# Tuning the minimum direct gap of AlN (wurtzite) by biaxial strain in the (0001) plane

Runs with HSE06@PBE in GPAW 26.7.0 search for the biaxial strain in the (0001) plane that brings the minimum direct gap of AlN (wurtzite) to 5.3 eV, within 0.1 eV. These calculations used structures already relaxed with PBEsol. At 0, +1.2, +2.4 and +3.6 % a run is possible, and at no other setting.

At 0 %, the first result is 5.5 eV.

Already at an end of the range, the first run gave a value that is too high. That leaves settings on one side only. Next is +2.4 %, which gives 5.0 eV.

A straight line through the last two runs reaches the target near +1.0 %. The nearest available setting is +1.2 %, which gives 5.3 eV.

That is within the tolerance of the target, so the search ends.